# Finding a crystal with a wanted ionisation energy among films that contain strontium

An ionisation energy of 5.428 eV, within 0.200 eV, is wanted from one of 11 films that contain strontium. Calculations with HISS in the unnamed plane-wave code test the candidates one after another. Before these calculations, each structure was relaxed with HSE06. The table below shows the band gap of each candidate, as found in earlier calculations.

\begin{tabular}{lrrr}
\hline
candidate & crystal structure & film & band gap (eV) \\
\hline
Sr2ZnAsP(110) & Cmc2\_1 & 4.1 Å & 1.8 \\
Sr2MgSb2(100) & Cmc2\_1 & 7.1 Å & 0.9 \\
SrB2C2(100) & I4/mcm & 10.8 Å & 2.0 \\
SrS3(100) & Aea2 & 13.5 Å & 2.7 \\
Sr2TiO4(100) & I4/mmm & 7.7 Å & 4.3 \\
SrAlGaSe4(100) & P4/nbm & 11.5 Å & 3.5 \\
SrMg2As2(11-20) & P-3m1 & 17.6 Å & 2.3 \\
SrCa4O5(010) & C2/m & 3.4 Å & 3.9 \\
Sr2SnO4(110) & Cmce & 10.4 Å & 4.6 \\
SrTa2O6(11-20) & P-31m & 10.6 Å & 6.7 \\
SrGeF6(110) & Fm-3m & 11.9 Å & 8.2 \\
\hline
\end{tabular}

Earlier results for films that contain strontium link the two properties: a larger band gap usually means a higher ionisation energy. We use this to choose. We start with SrAlGaSe4(100), which gives 6.997 eV. That is too high. So we take a crystal with a smaller band gap: SrB2C2(100), at 2.0 eV. It gives 4.983 eV. With a straight line through the last two results, we expect the target near a band gap of 2.3 eV. We take SrMg2As2(11-20) (2.3 eV) and get 4.822 eV. With SrMg2As2(11-20), the value moved away from the target. So the band gap does not settle the result by itself. We keep searching. Since the value is too low, the next candidate has a larger band gap. That is SrS3(100), with 2.7 eV. Its result is 5.410 eV. That matches the target of 5.428 eV. The search ends here.